The aim was to find, among 9 crystals of space group I4/mmm, a crystal whose Fermi velocity is 4.796 ×10⁵ m/s to within 0.300 ×10⁵ m/s. Each candidate was calculated separately using AM05 in Elk 10.4.9. The crystal structures had been relaxed with r2SCAN before these calculations.

The candidates and their known mean atomic masses are as follows.

```
candidate  mean atomic mass (u)
GaCu2                      65.6
VSi2                       35.7
ScCu2                      57.3
Sn                        118.7
V2Ga                       57.2
V2In                       72.2
V2Sn                       73.5
V2Al                       43.0
CdCu2                      79.8
```

Earlier results for crystals of space group I4/mmm show that those with a higher mean atomic mass mostly also have a higher Fermi velocity, and this is used to guide the choice of candidates.

For the first candidate, GaCu2, the Fermi velocity comes out as 10.645 ×10⁵ m/s.

Since the result is above the target, I chose a crystal with a lower mean atomic mass, namely V2Al (43.0 u), which gave 2.753 ×10⁵ m/s.

Draw a straight line through the last two points. It reaches the target at a mean atomic mass of roughly 48.9 u. V2Ga, at 57.2 u, is the closest match left. It gives 2.638 ×10⁵ m/s.

The rule of thumb failed for V2Ga, whose result lies further from the target. Clearly the mean atomic mass is not the only influence. Since the result is below the target, I chose a crystal with a higher mean atomic mass, namely ScCu2 (57.3 u), which gave 4.931 ×10⁵ m/s.

This crystal is accordingly the one that was being looked for, and no further candidates need to be examined.